## Matching a target transverse speed of sound within a set of crystals that contain indium

Here the aim was a transverse speed of sound of 1.99 km/s, within 0.05 km/s, among 10 crystals that contain indium. Each candidate was calculated in turn at the PET-OMAD-S level in UPET.

Values of the mean nearest-neighbour distance from earlier calculations are available for all candidates and are collected in the table below.

| candidate | structure | mean nearest-neighbour distance (Å) |
|---|---|---|
| GaInSe2 | P4/mmm | 2.819 |
| In4Sb3P | P-43m | 2.677 |
| AlInF6 | R-3 | 1.848 |
| AlIn5AsP5 | P1 | 2.477 |
| GaIn3Te3Se | Cm | 2.921 |
| SrMg2InSn | I4mm | 2.994 |
| In4CuAg | I422 | 2.817 |
| AlGa2In2As3P2 | Cm | 2.436 |
| Ga2In2AsN3 | R3m | 2.062 |
| ScAl2InN4 | I-4 | 1.959 |

Earlier results for crystals that contain indium show that those with a larger mean nearest-neighbour distance mostly have a lower transverse speed of sound, and this trend guided the choice of candidates. For In4CuAg, the first candidate, the calculated transverse speed of sound is 1.40 km/s. With the value below the target, we turned to AlIn5AsP5, whose mean nearest-neighbour distance is smaller at 2.477 Å, giving 2.56 km/s. Assuming a linear relation between the last two points, the target corresponds to a mean nearest-neighbour distance of roughly 2.644 Å. Among the candidates left, In4Sb3P is closest at 2.677 Å, and it yields 1.89 km/s. With the results in hand and the search rule applied, the wanted crystal is expected to have a mean nearest-neighbour distance between 2.477 Å and 2.677 Å. Among the candidates not yet tried, none lies in that range, and the search therefore ends here. The closest value was found for In4Sb3P, namely 1.89 km/s.